This part looks for the biaxial strain in the (001) plane that gives CoNi2Pd3 (Amm2) a density of 10.43 g/cm³, within 0.02 g/cm³. All runs use PBEsol in VASP 6.6.1. Calculations are only available at the following settings: 0, +1, +2 and +3 %.

At 0 %, the first run gives 10.77 g/cm³. The value so far is too high. Since stretching a crystal usually lowers its density, the next setting to try is +1 %, which gave 10.66 g/cm³. A straight line through the last two runs reaches the target at about +3.1 %. The nearest available setting is +3 %, which gives 10.43 g/cm³. With that, the result is within the tolerance and the search is done.